## Finding the biaxial strain in the (0001) plane that gives Mo2Se3S (P-3m1) its wanted band gap

The task: find the biaxial strain in the (0001) plane that gives Mo2Se3S (P-3m1) a band gap of 1.018 eV, within 0.002 eV. We use HSE06@PBE in GPAW 26.7.0. r2SCAN+D3(BJ) provides the relaxed crystal structures that these calculations start from. Only the settings -1.5, -0.75, 0, +0.75 and +1.5 % are available for a run, and the search stays within them.

A first run at 0 % returns 1.024 eV. Too high, and with only one run we cannot yet choose a direction. At −1.5 %, the second run yields 1.060 eV.

The direction is wrong, so we switch sides and calculate at +1.5 %. The result is 0.979 eV. The target lies between the results at 0 % and +1.5 %, so the next run is at +0.75 %, between them. It gives 1.014 eV. The search ends without a setting that fits. The results for the neighbours 0 % and +0.75 % enclose the target of 1.018 eV, but each misses it by more than the tolerance. The best available choice is +0.75 %, which gives 1.014 eV, while a straight line between the two points reaches 1.018 eV at about +0.45 %.